Finding the thickness of a film with (11-20) faces that gives HfSiC2 (P3m1) a chosen minimum direct gap

The task was to set the thickness of a film with (11-20) faces so that HfSiC2 (P3m1) had a minimum direct gap of 1.172 eV, within 0.040 eV. Calculations with LDA in VASP answered it. We could run the calculations at 5, 6.7, 8.3 and 10 Å and at no other settings.

First we tried 5 Å. That gave 0.598 eV. The first run sat at the edge of the available settings, and its value came out too low. That left one side to search. 6.7 Å came next and gave 1.189 eV. With 1.189 eV at 6.7 Å, the target was met. In total we made two runs.